# Determination of the pressure giving a set density of states near the Fermi level for Sc2PCl (Fmmm)

Task: find the pressure at which Sc2PCl (Fmmm) has a density of states near the Fermi level of 0.549 states/eV per atom (tolerance 0.006 states/eV per atom). Method: PBEsol, in GPAW. Runs can be made only at 0, 3, 6 and 9 GPa.

Run 1 (3 GPa): 0.608 states/eV per atom. Since the value is too high and one run cannot show the direction, the next run is at 0 GPa. It gives 0.662 states/eV per atom. A straight line through the last two runs reaches the target at about 6.3 GPa. The nearest available setting is 6 GPa, which gives 0.571 states/eV per atom. Right direction, too short. Next run at 9 GPa: 0.551 states/eV per atom. The target is 0.549 states/eV per atom, and this result is within the tolerance. Total: four runs.